Among 9 crystals of space group Imm2, you look for a maximum zone-centre phonon frequency without LO shift of 336.4 cm⁻¹, with a tolerance of 30.0 cm⁻¹. The calculations run one by one in Quantum ESPRESSO with PBEsol.

For each candidate we already know the bulk modulus from previous calculations, as the table shows.

```json
[
  {"candidate": "Al3SbAs2", "bulk modulus (GPa)": 65.10},
  {"candidate": "TiMoN2", "bulk modulus (GPa)": 342.02},
  {"candidate": "B3P2N", "bulk modulus (GPa)": 207.45},
  {"candidate": "Al2GaAsP2", "bulk modulus (GPa)": 81.57},
  {"candidate": "Al3AsP2", "bulk modulus (GPa)": 81.89},
  {"candidate": "Al2BAsP2", "bulk modulus (GPa)": 98.48},
  {"candidate": "In3SbAsP", "bulk modulus (GPa)": 54.02},
  {"candidate": "GaB2N3", "bulk modulus (GPa)": 299.11},
  {"candidate": "In3AsP2", "bulk modulus (GPa)": 63.09}
]
```

Past results for crystals of space group Imm2 guide the search. In these crystals a higher bulk modulus mostly means a higher maximum zone-centre phonon frequency without LO shift.

The search begins with Al2BAsP2. The calculation yields a maximum zone-centre phonon frequency without LO shift of 688.9 cm⁻¹. That is too high, so the next candidate has a lower bulk modulus: In3SbAsP, with 54.02 GPa. It gives 285.2 cm⁻¹. Joining the last two results by a straight line, you expect the target at a bulk modulus of about 59.66 GPa. You pick In3AsP2, at 63.09 GPa, and get 322.6 cm⁻¹. The value is close enough to 336.4 cm⁻¹, so this crystal is the answer.